To find the strain along [001] under uniaxial stress that brings the mean nearest-neighbour distance of WSiGe (Cm) to 2.6222 Å, within a tolerance of 0.0008 Å, a sequence of PBEsol calculations was run with VASP 6.6.1. In practice this question can only be addressed at -1.6, -0.8, 0, +0.8 and +1.6 %, since these are the only settings at which runs are possible.

At 0 %, the initial calculation yields 2.6202 Å.

The result so far was too low, and since stretching a crystal usually moves its atoms apart, the next run used +1.6 %, which gave 2.6273 Å.

A linear estimate based on the two latest runs gives roughly +0.45 %, and the calculation at the closest available setting, +0.8 %, returns 2.6243 Å.

The target of 2.6222 Å falls between the results for 0 % and +0.8 %, two neighbouring settings, and since neither is within the tolerance, the search concluded without a match. The closest result is that of 0 %, at 2.6202 Å, while a straight line between the two points meets the target at about +0.39 %.

The following table gathers all of the runs just described, kept in their original sequence.

```
strain (%)  mean nearest-neighbour distance (Å)
0                                        2.6202
1.6                                      2.6273
0.8                                      2.6243
```